## Share of B replaced by Al as a control on the bulk modulus of BP (zinc blende)

For BP (zinc blende), we search for the share of B replaced by Al that yields a bulk modulus of 102.11 GPa within 4.00 GPa, running revPBE+D3 calculations in GPAW. Runs are available at 0, 25, 50, 75 and 100 % and at no other settings.

A first run at 100 % returns 87.29 GPa. The initial run, at the extreme setting, undershoots. Since nothing lies further out, the search continues inward with 50 %, which returns 113.14 GPa. Drawing a straight line through the two latest results puts the target near 71 %. At 75 %, the closest setting on offer, the result is 99.51 GPa. This meets the target of 102.11 GPa within the tolerance, so no further runs are needed.